The task: find the strain along [001] under uniaxial stress that gives Ti7CoCu8 (Pmm2) a uniaxial stress of 2.8 GPa, within 0.3 GPa. We calculate with r2SCAN in VASP. We restrict the search to the settings we can compute, which are -3, -1.5, +1.5 and +3 %.

We start at -3 %. The result is -3.4 GPa. Our current result is too low. Because more stretching needs more tensile stress, we choose -1.5 % next. That run gives -1.6 GPa.

We draw a straight line through the last two results. It hits the target near +2.2 %. We run at +1.5 %, the closest setting, and get 1.4 GPa. Fit a straight line to the last two points. It predicts the target at about +2.9 %. At +3 %, the nearest setting, we obtain 2.6 GPa. This is close enough. We end the search here.

Here are all the runs in order.

| strain (%) | uniaxial stress (GPa) |
|---|---|
| -3 | -3.4 |
| -1.5 | -1.6 |
| 1.5 | 1.4 |
| 3 | 2.6 |